## Finding a suitable effective electron mass among crystals of space group P-4m2

Which of 10 crystals of space group P-4m2 has an effective electron mass of 0.057 mₑ, within 0.010 mₑ? To answer this, we calculate the effective electron mass with LDA in FLEUR MaX-R8.1, one candidate at a time. The crystal structures were relaxed beforehand with PBEsol, a different method from the one used for these values.

Earlier calculations already give the minimum direct gap of each candidate, as listed in the table below.

| candidate | minimum direct gap (eV) |
|---|---|
| ZnCdSe2 | 0.586 |
| B2PN | 0.381 |
| Na2MgZnAs2 | 0.414 |
| AlInAs2 | 0.495 |
| ZrGeO4 | 1.028 |
| AlBP2 | 0.595 |
| CdZnS2 | 1.241 |
| AlBN2 | 2.958 |
| MgHgS2 | 0.965 |
| MgZnO2 | 1.930 |

For crystals of space group P-4m2, a larger minimum direct gap has mostly gone together with a larger effective electron mass in earlier results. We use this to decide which candidate to try. We begin with AlInAs2. Its effective electron mass comes out as 0.043 mₑ. Below the target: a larger minimum direct gap is needed, and AlBP2, at 0.595 eV, gives 0.445 mₑ. This is above the target. A smaller minimum direct gap should help. ZnCdSe2 has a minimum direct gap of 0.586 eV, and its result is 0.057 mₑ. This crystal therefore meets the target, and the search stops after three runs.